**A screen of crystals that contain palladium for a chosen minimum optical phonon frequency**

The aim was to identify which of 11 crystals that contain palladium had a minimum optical phonon frequency of 173.65 cm⁻¹ within 5.00 cm⁻¹. Candidates were calculated one after the other with LDA in VASP. The mean atomic mass, already known for every candidate, is listed in the following table.

```
candidate             mean atomic mass (u)
InAgAuPd (F-43m)                    131.52
Rb2PdTe2 (Immm)                     106.51
Ag3Pd2 (P4/mmm)                     107.29
LiPd2Sn (Heusler)                    84.62
SrPd2As2 (I4/mmm)                    90.06
AgAuPd2 (Heusler)                   129.42
Pd2Si (antifluorite)                 80.31
CaPd5 (P6/mmm)                       95.36
Al2AuPd (Heusler)                    89.34
Li2PdSb (F-43m)                      60.52
Al3NiPd (P3m1)                       49.21
```

Among crystals that contain palladium, a higher mean atomic mass had mostly gone with a lower minimum optical phonon frequency in earlier results, and this was used to select the next candidate. The search started with InAgAuPd and obtained 116.61 cm⁻¹. The value lay below the target, and the search moved to a lower mean atomic mass. The candidate Rb2PdTe2, with a mean atomic mass of 106.51 u, gave 42.57 cm⁻¹. The result for Rb2PdTe2 moved away from the target, contrary to the rule of thumb, so the mean atomic mass did not determine the outcome alone. The search continued. As the result was too low, Al3NiPd followed, with a lower mean atomic mass of 49.21 u. It gave 170.41 cm⁻¹. This value fell within the tolerance, so the crystal was accepted and the search was concluded.